# The biaxial strain in the (001) plane at which BaCo2CN (Fmmm) attains a given in-plane stress

The question is at which biaxial strain in the (001) plane the in-plane stress of BaCo2CN (Fmmm) reaches 8.309 GPa, within 1.000 GPa. Calculations with MACE-MPA-0 in MACE 0.3.16 provide the answer. Calculations are available only at -3, -1.5, +1.5 and +3 %, so the search is confined to these settings.

A first run at -3 % produces -10.665 GPa. It is known that more stretching needs more tensile stress. As the result so far was too low, the search continued with +1.5 %, yielding 4.423 GPa. A linear estimate based on the two most recent runs places the target near +2.7 %, so the next calculation is made at +3 %, the closest available setting. It yields 8.444 GPa. That result falls within the tolerance, which brought the search to an end.